Selection from point defects in crystals that contain sulfur by maximum gap near the Fermi level

Calculations with N12 in VASP 6.6.1 are performed on one candidate at a time to find which of 8 point defects in crystals that contain sulfur has a maximum gap near the Fermi level of 1.250 eV, within 0.030 eV.

The following table lists the candidates together with their distance to the site's neighbours, taken from earlier calculations.

| candidate | crystal structure | defect | mean distance to neighbours (Å) |
|---|---|---|---|
| Cu2GeSe2S | Cmc2_1 | N-doped, cell of 36 atoms | 1.946 |
| SnS2 | Fd-3m | I-doped, cell of 48 atoms | 2.996 |
| Cu2HgGeS4 | I-42m | In-doped, cell of 32 atoms | 2.523 |
| AlCu2BS4 | I-4 | Sn-doped, cell of 32 atoms | 2.528 |
| ZnCd5Se2S4 | Cm | Br-doped, cell of 24 atoms | 2.838 |
| CuInS2 | P-4m2 | As-doped, cell of 32 atoms | 2.441 |
| Ag3PS4 | Pmn2_1 | Sb-doped, cell of 32 atoms | 2.511 |
| CdS | zinc blende | Pb-doped, cell of 32 atoms | 2.782 |

For point defects in crystals that contain sulfur, it is known from earlier results that the maximum gap near the Fermi level is mostly larger where the distance to the site's neighbours is larger. This relation served as a guide in the search.

1. The first candidate is N-doped Cu2GeSe2S, for which a maximum gap near the Fermi level of 0.337 eV is obtained.
2. The result lies below the target. Accordingly, Pb-doped CdS, whose distance to the site's neighbours of 2.782 Å is larger, is calculated next and gives 1.147 eV.
3. From a straight line through the last two points, the target is expected near a distance to the site's neighbours of 2.888 Å. Among those remaining, Br-doped ZnCd5Se2S4 (2.838 Å) is nearest, and its calculation gives 1.038 eV.
4. The result for Br-doped ZnCd5Se2S4 moved away from the target, contrary to the rule of thumb, so the distance to the site's neighbours alone does not decide the outcome. The search is nevertheless continued. To raise the result, a crystal with a larger distance to the site's neighbours is selected: I-doped SnS2 (2.996 Å). Its calculation yields 1.267 eV.

The target of 1.250 eV is reached within the tolerance, and the search was completed after four runs with this crystal.